### Screening crystals that contain cadmium by minimum direct gap

Out of 10 crystals that contain cadmium, we look for one with a minimum direct gap of 0.53 eV, within 0.03 eV, and compute the minimum direct gap one candidate at a time with B3PW91 in PySCF. The structures we start from come out of an earlier relaxation with PBE, not with the method used here. For each candidate, the mean atomic mass is already known. Here it is:

```
candidate	structure	mean atomic mass (u)
HgCdTe2	R3m	142.1
HgCdSe2	R3m	117.7
Cd3Te2Se	P3m1	111.9
Cd2TeSe	P3m1	107.8
Cd2HgSe3	Imm2	110.4
Cd2TeSe	P-4m2	107.8
Cd2HgS3	Imm2	86.9
Cd4Te2SeS	Pm	102.0
Cd2TeSe	R3m	107.8
Cd2HgTe3	Imm2	134.7
```

For crystals that contain cadmium, earlier results tell us something useful: when the mean atomic mass is higher, the minimum direct gap is mostly smaller. So we let the mean atomic mass steer the search. We start with Cd2HgS3, and its minimum direct gap comes out at 1.58 eV. That lands too high. We choose Cd2HgTe3, which has a higher mean atomic mass of 134.7 u, and get 0.92 eV. That is too high, so we pick a crystal with a higher mean atomic mass: HgCdTe2, at 142.1 u, which gives 0.53 eV. That is the one we want, so we stop the search after three runs.